This search finds the thickness of a film with (11-20) faces for which the band gap of ZrSiC2 (R3m) equals 0.739 eV within 0.006 eV. Calculations: PBE+rVV10L, VASP. All crystal structures had been relaxed with PBEsol before these calculations. The search is limited to 4.9, 6.6, 8.2 and 9.9 Å. Runs at other settings are not possible.

The first run, at 9.9 Å, gives 0.763 eV.

After a first run at the end of the range that came out too high, only one direction is left. 6.6 Å gives 0.742 eV.

The value is close enough. The search ends after two runs.